Setting pressure for a target mean nearest-neighbour distance in Ga7InSe7S (P3m1)

Which pressure gives Ga7InSe7S (P3m1) a mean nearest-neighbour distance of 2.4496 Å? The tolerance is 0.0030 Å. Runs with PET-OMat-S+D3(BJ) in UPET settle this. The permitted settings are 0, 1.5, 3, 4.5 and 6 GPa. Runs at other settings are not possible.

The search starts at 4.5 GPa. The value there is 2.4347 Å. The value so far is too low. It is known that pressure usually brings the atoms closer together. The next setting is chosen on the side this points to. That setting is 3 GPa. It gives 2.4480 Å. The result matches the target of 2.4496 Å within the tolerance. The search stops after two runs.